Tuning the mean nearest-neighbour distance of WTe2 (single layer) by strain along a shortest lattice vector under uniaxial stress

At which strain along a shortest lattice vector under uniaxial stress does the mean nearest-neighbour distance of WTe2 (single layer) come to 2.730 Å, within 0.001 Å? We answer this with Stillinger-Weber calculations in LAMMPS. Calculations are available only at -3, -1.5, 0, +1.5 and +3 %.

The first run, at +1.5 %, gives 2.732 Å. The value so far is too high. Since stretching a crystal usually moves its atoms apart, the next run used -1.5 %, which gave 2.717 Å. The target falls between the values at -1.5 % and +1.5 %. A run at the intermediate setting 0 % gives 2.730 Å. The target of 2.730 Å is thus met within the tolerance, and the search stops here.